Screening crystals of space group R3 that contain oxygen by band gap

There are 14 crystals of space group R3 that contain oxygen to choose from. We want one whose band gap is 3.514 eV, within 0.200 eV, and we calculate one candidate at a time with r2SCAN+rVV10 in the unnamed plane-wave code. Earlier calculations give the volume per atom of each candidate. The table below lists these values.

```
candidate   volume per atom (Å³)
ScRu2BiO6                  11.76
AlGa3O6                     9.29
Li2VBiO6                   10.82
NaTaNbCuO6                 11.28
MgZnSn2O6                  11.25
TiZn2PbO6                  11.12
ZrTiZn2O6                  10.85
LaAl2GaO6                  10.34
Mg2CdHg3O6                 14.97
YAl3O6                      9.53
AlIn3O6                    11.43
AlGaIn2O6                  10.50
PtIClO8                    14.26
ScAl2BiO6                  10.31
```

Among crystals of space group R3 that contain oxygen, a larger volume per atom has mostly gone with a smaller band gap in earlier results. This helps us decide which candidate to try.

The first candidate is ScRu2BiO6, which gives 0.000 eV. The result falls short of the target. So we look for a smaller volume per atom and take YAl3O6, with 9.53 Å³. Its result is 5.863 eV. We are above the target, so the next crystal should have a larger volume per atom. AlIn3O6 fits, with 11.43 Å³, and gives 2.446 eV. Following the straight line through the last two results leads to a volume per atom near 10.84 Å³. The best match left is ZrTiZn2O6, at 10.85 Å³. Its value is 3.537 eV. We are now within the tolerance, so this is the crystal the search was meant to find.